Runs with r2SCAN in VASP are used to find the pressure at which ZnTe (P6_422) reaches a minimum direct gap of 1.502 eV. A deviation of up to 0.030 eV is accepted. Calculations are available only at 0, 2, 4, 6 and 8 GPa.

The search starts at 0 GPa. The result is 0.994 eV. The first run used an extreme setting. Its value was too low. Only settings on one side remain. The next run uses 4 GPa. It gives 1.353 eV. A linear estimate from the last two runs puts the target near 5.7 GPa. The closest setting that can be used is 6 GPa. The run there gives 1.519 eV. This value is close enough to the target. The search is complete.